This section determines the share of Sn replaced by Si for which MgSnN2 (R3m) has a volume per atom of 14.096 Å³, with a tolerance of 0.200 Å³. The calculations were done with the unnamed code at the r2SCAN level. Calculations are available only at the following settings: 0, 25, 50, 75 and 100 %.

Run 1 at 25 % gives 13.190 Å³. The value is too low, and the direction of change is not yet known, so a second run is made at 75 %, giving 11.548 Å³. Direction incorrect. The next run at 0 %, on the other side, gives 14.071 Å³. This meets the target of 14.096 Å³ within the tolerance, and the search stops here.